### Finding the biaxial strain in the (001) plane at which TiTaSn2O6 (Pmm2) reaches a target volume per atom

Target: a volume per atom of 13.14 Å³ for TiTaSn2O6 (Pmm2), with a tolerance of 0.03 Å³. We vary the biaxial strain in the (001) plane and calculate each case with PBEsol in VASP 6.6.1. Only -1, 0, +1 and +2 % are possible settings for a run here.

At 0 % the result is 12.75 Å³.

The value so far is too low. Since stretching a crystal usually gives it more volume, the next setting to try is +2 %, and it gives 13.12 Å³. This is close enough to 13.14 Å³, within the tolerance. The search ends after two runs.